This section asks which of 14 crystals that contain mercury reaches an effective hole mass of 0.33 mₑ, to within 0.06 mₑ. Candidates are calculated one by one with PBE in VASP 6.6.1. The minimum direct gap of each candidate is known from earlier calculations. The following table lists these values.

```
candidate,minimum direct gap (eV)
GaHgO2 (Cmmm),1.40
KScHg2F8 (Cm),2.49
Mg7HgSe2S6 (Cm),1.86
ZnBe5Cd3Hg3S12 (P31m),0.81
Hg2Pb2Se3S (Pm),0.50
Mg3ZnHg2S6 (P3m1),1.00
Zn2HgPbTe4 (Cm),1.15
Mg2CdHgTe4 (Cm),0.89
K6HgTe4 (P6_3mc),1.32
Zn4HgS5 (R3m),0.84
ZnCd4HgS6 (Cm),0.79
HgWTeO6 (P-42_1m),2.43
AgHgAsS3 (Cc),1.28
Mg3CdHg2Te6 (Pm),0.42
```

For crystals that contain mercury, earlier results link minimum direct gap and effective hole mass. Those with a larger minimum direct gap mostly have a larger effective hole mass. This relation guides the choice. The search starts with Mg3CdHg2Te6, which gives 0.13 mₑ. Since the result is too low, ZnCd4HgS6 is chosen next for its larger minimum direct gap of 0.79 eV. It yields 0.26 mₑ. A straight line through the last two points indicates a minimum direct gap of about 0.99 eV, and Mg3ZnHg2S6, whose minimum direct gap of 1.00 eV is the nearest among the rest, returns 0.48 mₑ. Line through the last two results: minimum direct gap ≈ 0.86 eV. Nearest candidate left is Zn4HgS5 at 0.84 eV. It gives 0.47 mₑ. Since the result is too high, ZnBe5Cd3Hg3S12 is chosen next for its smaller minimum direct gap of 0.81 eV. It yields 0.41 mₑ. The search closes here without a result. The rule that guided it, applied to the values obtained, calls for a minimum direct gap from 0.79 eV to 0.81 eV. No untried candidate lies in that range. Of the crystals computed, ZnCd4HgS6 came closest, with 0.26 mₑ.